Which of the crystals that contain titanium has the density we want?

We search 16 crystals that contain titanium for one with a density of 6.0 g/cm³, allowing 0.3 g/cm³ either way. Each candidate is calculated on its own, with PBE in VASP. Before we start, the table shows the known mean atomic mass of every candidate.

| candidate | mean atomic mass (u) |
|---|---|
| Ti3Al2 (P4/m) | 39.5 |
| Ti2SnTe3 (P-6m2) | 99.5 |
| Ti4Pt3 (Pm-3m) | 111.0 |
| Ti3Au4 (Pm-3m) | 133.1 |
| TiH2 (I4/mmm) | 16.6 |
| TiBr (CsCl type) | 63.9 |
| Ti2Ga3 (P-6m2) | 61.0 |
| Hf3TiO3 (P4mm) | 90.2 |
| Ti2PtTe2 (P6mm) | 109.2 |
| TiIn2H6 (Fm-3m) | 31.5 |
| Ti7Si (Fm-3m) | 45.4 |
| Ti4B (I4/mmm) | 40.5 |
| Sr2TiC2 (P6/mmm) | 49.4 |
| Ti2Be (R-3m) | 34.9 |
| TiC3 (P-6m2) | 21.0 |
| ZrTiSi4 (F222) | 41.9 |

Earlier results tell us something useful about crystals that contain titanium: when the mean atomic mass is higher, the density is mostly higher as well. This guides which candidate we pick.

For Ti3Al2, the first one we try, the density is 4.0 g/cm³.

The value is below the target. We move to a higher mean atomic mass and pick TiBr, with 63.9 u, which gives 6.0 g/cm³.

We have found our crystal, so the search is finished.